Goal: among 14 films that contain tantalum, find one with a surface energy of 1.181 J/m² (tolerance 0.080 J/m²). Each candidate is calculated separately in Quantum ESPRESSO at the PBE level. Each candidate already has a calculated mean nearest-neighbour distance. These are:

| candidate | crystal structure | film | mean nearest-neighbour distance (Å) |
|---|---|---|---|
| TiTaNbC3(110) | I4mm | 6.7 Å | 2.138 |
| TaNbN2(10-10) | P-3m1 | 7.6 Å | 2.159 |
| TaN(10-10) | P-62m | 15.1 Å | 2.047 |
| ScTaO4(001) | P2/c | 5.2 Å | 1.907 |
| TaMoCN(11-20) | P3m1 | 8.8 Å | 2.109 |
| TaAl(11-20) | R-3m | 8.8 Å | 2.772 |
| TiTaSiGe(010) | Cm | 3.6 Å | 2.570 |
| HfTa2NbO8(010) | Imm2 | 3.5 Å | 1.960 |
| TaNbO5(100) | Pmn2_1 | 3.9 Å | 1.857 |
| TaC(001) | rock salt | 9.0 Å | 2.139 |
| Ta2NbC3(010) | Immm | 9.0 Å | 2.138 |
| YTaO4(010) | P2/c | 16.6 Å | 1.971 |
| Li2TaNbO6(010) | Amm2 | 10.0 Å | 1.896 |
| HfTaO4(11-20) | R-3m | 5.3 Å | 2.072 |

Guide for the choice: in earlier results for films that contain tantalum, mean nearest-neighbour distance and surface energy mostly rise together.

Run 1 is TaC(001). Result: 1.557 J/m².

To bring the value down, TaN(10-10) is chosen (mean nearest-neighbour distance 2.047 Å, smaller). Result: 3.286 J/m².

The result for TaN(10-10) moved away from the target, against the rule of thumb. So the mean nearest-neighbour distance is not all that counts. Since the value is too high, a crystal with a smaller mean nearest-neighbour distance is chosen next. This is TaNbO5(100), with 1.857 Å, and it gives 0.519 J/m².

By a straight-line estimate the target lies at a mean nearest-neighbour distance of about 1.902 Å. Next is ScTaO4(001) (1.907 Å), the closest left: 1.128 J/m².

That matches. Search done after four runs.